**Screening of crystals of space group Cm that contain arsenic for a target band gap**

The aim of this search is to identify, among 15 crystals of space group Cm that contain arsenic, one whose band gap equals 0.347 eV to within 0.040 eV. Each candidate was calculated individually with GPAW 26.7.0 at the PBE level. Prior to these calculations, the geometries were optimised with PBEsol.

The candidates and their known mean atomic mass are as follows.

```json
[
  {"candidate": "Ga4SbAsP2", "mean atomic mass (u)": 67},
  {"candidate": "Al2In3SbAs4", "mean atomic mass (u)": 82},
  {"candidate": "Ga5InSb3As3", "mean atomic mass (u)": 88},
  {"candidate": "Al4SbAsP2", "mean atomic mass (u)": 46},
  {"candidate": "Al5Sb2As2P", "mean atomic mass (u)": 56},
  {"candidate": "WMo4As4P", "mean atomic mass (u)": 90},
  {"candidate": "In4SbAsP2", "mean atomic mass (u)": 90},
  {"candidate": "GaIn5As5P", "mean atomic mass (u)": 87},
  {"candidate": "Sc2AsN", "mean atomic mass (u)": 45},
  {"candidate": "GaSbAs2", "mean atomic mass (u)": 85},
  {"candidate": "Al2In3As2P3", "mean atomic mass (u)": 64},
  {"candidate": "Al5In3Sb2As2P4", "mean atomic mass (u)": 62},
  {"candidate": "Al3GaInAs5", "mean atomic mass (u)": 64},
  {"candidate": "In7AsP6", "mean atomic mass (u)": 76},
  {"candidate": "NbAsP", "mean atomic mass (u)": 66}
]
```

Earlier results for crystals of space group Cm that contain arsenic show that those with a higher mean atomic mass mostly have a smaller band gap, and this trend was used to guide the choice of candidates.

The first calculation, for GaIn5As5P, yields a band gap of 0.000 eV. The result is under the target, so we moved to In7AsP6, a crystal with a lower mean atomic mass (76 u). Its value is 0.492 eV. The last two results, connected by a straight line, point to a mean atomic mass of around 79 u. Of those remaining, Al2In3SbAs4 lies nearest at 82 u and yields 0.337 eV. The search is thus completed with Al2In3SbAs4, whose value of 0.337 eV meets the target, after three runs.